Finding a crystal with a chosen effective hole mass among crystals of space group P3m1 that contain nitrogen

Among 11 crystals of space group P3m1 that contain nitrogen, one with an effective hole mass of 0.39 mₑ is wanted. Results within 0.05 mₑ count as a match. The effective hole mass comes from SCAN calculations in VASP 6.6.1, done for one candidate after another. These calculations start from structures that had already been relaxed with PBEsol.

For each candidate, the band gap is already known from earlier work. The table shows these values.

```
candidate   band gap (eV)
Sc2GaBN4            2.796
InBN2               1.025
Al2Ga3InN6          1.178
ScAl5N6             3.428
Y2GaBN4             1.040
Ga2InN3             0.718
Al2GaBN4            3.936
ScGaInN3            2.060
GaIn2BN4            0.661
ScAlGaN3            1.794
B2PN                0.501
```

Among crystals of space group P3m1 that contain nitrogen, a larger band gap mostly goes with a larger effective hole mass. This is known from earlier results. It helps us choose the next candidate.

First, Y2GaBN4 is calculated. The result is 1.83 mₑ. This is too high. The next choice is B2PN, which has a smaller band gap of 0.501 eV. Its result is 0.31 mₑ. A linear estimate from the last two results gives a band gap of about 0.529 eV. The closest remaining candidate is GaIn2BN4, at 0.661 eV. Its result is 0.33 mₑ. Since the value is too low, the search moves to a larger band gap. The next candidate is Ga2InN3, with 0.718 eV. It gives 0.28 mₑ. For Ga2InN3, the value went further from the target. This does not fit the rule of thumb. The band gap alone does not decide the result. I continued the search. Since the value is too low, the search moves to a larger band gap. The next candidate is InBN2, with 1.025 eV. It gives 0.40 mₑ. The search ends with InBN2. Its value of 0.40 mₑ meets the target.